To pin down the strain along [001] under uniaxial stress at which Al3InAs4 (Cm) had a transverse strain of -0.6 %, within 0.1 %, a series of SevenNet-l3i5+D3(BJ) runs was made in SevenNet. Only a fixed set of settings was available for the simulations: -2, -1, +1 and +2 %.

The initial run was made at -1 % and gave 0.3 %. The value so far was too high. Since a crystal that is stretched in one direction usually shrinks across it, the next run used +2 %, which gave -0.6 %. With that, the target of -0.6 % was met, and the search stopped.